I tried to determine the biaxial strain in the plane normal to [001] at which CdSe (zinc blende) reaches a volume per atom of 27.83 Å³, allowing a deviation of 0.02 Å³. All runs were done with PBEsol in the unnamed plane-wave code. My calculations are limited to the settings -2, -1.5, 0, +0.5, +1, +1.5 and +3 %.

My first run, at 0 %, gave 28.12 Å³. The value so far was too high. Since stretching a crystal usually gives it more volume, I moved to -2 %, which gave 27.77 Å³.

From a linear estimate based on the last two runs, the target should be at about -1.66 %. I ran the closest available setting, -1.5 %, and got 27.86 Å³. My search ended without a suitable setting. The target of 27.83 Å³ falls between the results of -2 % and -1.5 %, and since these are neighbours, there is nothing in between to try. The closest result is 27.86 Å³, for -1.5 %. Interpolating linearly, I would expect the target at about -1.67 %.